Adjusting pressure to set the mean nearest-neighbour distance of Ge (diamond)

The aim is to find the pressure at which the mean nearest-neighbour distance of Ge (diamond) equals 2.460 Å to within 0.002 Å. Calculations were performed with MACE-MPA-0 in MACE 0.3.16. The computed settings are restricted to 0, 1, 2 and 4 GPa.

The search starts at 0 GPa, with a result of 2.476 Å. The result is too high. The side of the next step is fixed by the fact that pressure usually brings the atoms closer together, and the run at 2 GPa gave 2.456 Å. With the target between the values at 0 GPa and 2 GPa, the next setting is 1 GPa. The result is 2.466 Å. The search ends without a setting within the tolerance. The target of 2.460 Å falls between the results at 1 GPa and 2 GPa, which are neighbours. Of these, 2 GPa comes closest with 2.456 Å. A linear estimate puts the target at about 1.6 GPa.